The target is a mean nearest-neighbour distance of 2.560 Å for Cu5Mo (R-3c), to within 0.002 Å. Runs with PET-MAD-S 1.6 in UPET at different values of the biaxial strain in the (0001) plane are used to locate it. The available settings for this search are -1.5, 0, +1.5 and +3 %, so the answer has to be taken from these alone.

We begin at -1.5 %, which yields 2.518 Å.
With the value too low, the choice of the next setting follows from the fact that stretching a crystal usually moves its atoms apart. Accordingly, +1.5 % is tried next, and it yields 2.561 Å.
The result is close enough to the target of 2.560 Å, and the search stops after two runs.